## A target volume per atom among crystals that contain lutetium

The search covers 10 crystals that contain lutetium. The goal is a volume per atom within 0.300 Å³ of 14.980 Å³, computed with PBEsol in VASP for one candidate after another. The following table gives the mean atomic mass, already known, for each candidate.

\begin{tabular}{lrr}
\hline
candidate & structure & mean atomic mass (u) \\
\hline
LuAlIn2 & P4/mmm & 107.9 \\
LaLuO3 & Imma & 72.4 \\
LuTi5 & P6/mmm & 69.1 \\
Lu2MgC2 & P-3m1 & 79.7 \\
LuSbO3 & R-3 & 68.9 \\
LaLuMgO4 & Aem2 & 57.5 \\
LaLuY2O6 & Pm & 58.8 \\
LuY3Ni4Sb4 & P-43m & 97.0 \\
LuAgSeO & I4\_1md & 94.5 \\
Lu2C & R-3m & 120.7 \\
\hline
\end{tabular}

Earlier calculations on crystals that contain lutetium show mean atomic masses and volumes per atom rising mostly together: a higher mean atomic mass tends to come with a larger volume per atom. The search relies on this.

For LuY3Ni4Sb4, the first candidate, the calculated volume per atom is 20.350 Å³.

Since the value exceeds the target, we pick LaLuY2O6, with a lower mean atomic mass of 58.8 u. Its result is 13.760 Å³.

The last two results, joined by a straight line, point to a mean atomic mass of roughly 65.9 u. Among those left, LuSbO3 is closest at 68.9 u, and its result is 14.452 Å³.

A straight line through the two latest results reaches the target at a mean atomic mass near 76.6 u. Lu2MgC2 has the closest mean atomic mass of the remaining crystals, 79.7 u, and yields 14.771 Å³.

This crystal is the one that was looked for, so the search ends after four runs.